Candidates are calculated one after another until one has a maximum zone-centre phonon frequency without LO shift of 779.4 cm⁻¹, within 8.0 cm⁻¹. The pool holds 14 crystals of three elements. The method is rigid-ion Morse in LAMMPS 22 Jul 2025. Each candidate has a mean nearest-neighbour distance from earlier calculations. These values are collected in the table.

```
candidate         structure  mean nearest-neighbour distance (Å)
Ca2GeO4              P2_1/c                                1.883
Li4GeO4                 P-1                                1.831
Li2GeO3              Cmc2_1                                1.786
MgSc2O4                 R3m                                2.035
LiCrO2                 R-3m                                2.033
Ti2Sn3O10              Cmmm                                1.982
Mg2GeO4               P-3m1                                1.822
ZnSiO3                   Cm                                1.749
Ca2Ge3O8               C2/m                                1.921
TiSiO4                   C2                                1.652
ZnSiO3                 Imm2                                1.820
ScAlO3     cubic perovskite                                1.992
Sr3Ca2O5               C2/m                                2.458
GeSnO4                 Cmmm                                1.914
```

Among crystals of three elements, a larger mean nearest-neighbour distance mostly goes with a lower maximum zone-centre phonon frequency without LO shift. This rule comes from earlier results. It is used to pick the next candidate.

First, ZnSiO3 (Cm) is calculated. It gives 961.0 cm⁻¹.

The target is lower. Hence LiCrO2 is tried, whose mean nearest-neighbour distance is larger at 2.033 Å. Its value is 778.9 cm⁻¹.

This result meets the target of 779.4 cm⁻¹. The search ends with this crystal.